Finding the biaxial strain in the (0001) plane that gives NiPd (R-3m) its target mean nearest-neighbour distance

We want the biaxial strain in the (0001) plane at which the mean nearest-neighbour distance of NiPd (R-3m) comes to 2.6370 Å, give or take 0.0004 Å. Calculations with MACE-MPA-0 in MACE should tell us. The choice is restricted to the settings we can actually run, which are -2, -1, 0, +1 and +2 %.

First up is 0 %, giving 2.6328 Å. Too low so far. One run is not enough to know which way to go, so a second one at +2 % follows, giving 2.6284 Å. A linear estimate from the last two points puts the target near -1.9 %, so we run the closest setting, -2 %, and get 2.6371 Å. The search ends here, since this is within the tolerance. Total: three runs.